# A search among films with (100) faces for a given ionisation energy

The study searches 14 films with (100) faces for one with an ionisation energy of 8.53 eV, within 0.10 eV. We compute the ionisation energy for one candidate after another, using PBE in GPAW.

Each candidate already has a calculated mean nearest-neighbour distance, shown in the table.

```
candidate        crystal structure    film  mean nearest-neighbour distance (Å)
Cd2SnF6(100)                I4/mmm   7.9 Å                                 2.28
SiO2(100)                   rutile  10.6 Å                                 1.76
GaAlAs2(100)                    C2   8.1 Å                                 2.47
MgZn2SeS2(100)               I-4m2   8.0 Å                                 2.35
NaAuO2(100)                   C2/m   8.9 Å                                 2.14
Sr2HfSnO6(100)                I4/m   8.7 Å                                 2.13
Al2GaSbAs2(100)              I-4m2   6.3 Å                                 2.52
GeTe(100)                     Pnma  18.0 Å                                 2.79
KClO3(100)                    Pnma  13.8 Å                                 1.79
TiO2(100)                   rutile  13.9 Å                                 1.88
Al2GaAs3(100)                 Imm2   4.1 Å                                 2.42
CoIrSiGe(100)                 P2_1   4.6 Å                                 2.32
HfO2(100)                 P4_2/mnm  12.1 Å                                 2.04
Si2PbC3(100)                  Imm2   6.5 Å                                 1.90
```

The choice follows a trend in earlier results for films with (100) faces: a larger mean nearest-neighbour distance usually comes with a lower ionisation energy.

We begin with TiO2(100), which gives 7.58 eV.

Since the value lies below the target, we choose a smaller mean nearest-neighbour distance and calculate SiO2(100) (1.76 Å), which gives 8.57 eV.

SiO2(100) meets the target with 8.57 eV, after two runs.